Screening crystals of two elements for a prescribed band gap

Which of the 13 crystals of two elements has a band gap of 3.16 eV? A result within 0.20 eV is accepted, and the band gap is obtained for each candidate separately from PBEsol+D3(BJ) calculations in GPAW 26.7.0. The geometries were taken from an earlier relaxation carried out with HSE06+D3. Below, each candidate is listed together with its known mean atomic mass.

| candidate | structure | mean atomic mass (u) |
|---|---|---|
| CF4 | C2/c | 17.60 |
| InSe | P-6m2 | 96.90 |
| HgSe | Pnma | 139.78 |
| CO2 | Pnma | 14.67 |
| InSe | P6_3/mmc | 96.90 |
| SnS2 | P2_1/c | 60.94 |
| As2Se3 | C2/m | 77.35 |
| CS2 | Pbcn | 25.38 |
| SiSe2 | CdI2 type | 62.01 |
| SiS2 | P2_1/c | 30.74 |
| HgI | I4/mmm | 163.75 |
| HgS | P3_221 | 116.33 |
| HgS | Pnma | 116.33 |

The selection is guided by earlier results for crystals of two elements, in which a higher mean atomic mass mostly accompanies a smaller band gap. The first candidate is CF4, and its band gap is found to be 9.41 eV. A value above the target calls for a crystal with a higher mean atomic mass. The choice falls on HgSe (139.78 u), which yields 1.13 eV. This is too low, so a crystal with a lower mean atomic mass is taken next: InSe (P6_3/mmc), whose mean atomic mass is 96.90 u. It gives 0.39 eV. For InSe (P6_3/mmc), the value departs from the target instead of approaching it, which shows that the mean atomic mass is not the only factor. The search goes on. As the result is too low, SnS2 is taken next, its mean atomic mass of 60.94 u being lower. The calculation gives 1.88 eV. The linear estimate from the last two results is a mean atomic mass of about 30.05 u. Since SiS2, at 30.74 u, is the closest candidate remaining, it is calculated next, giving 3.12 eV. This crystal is therefore the one sought, and the search is ended.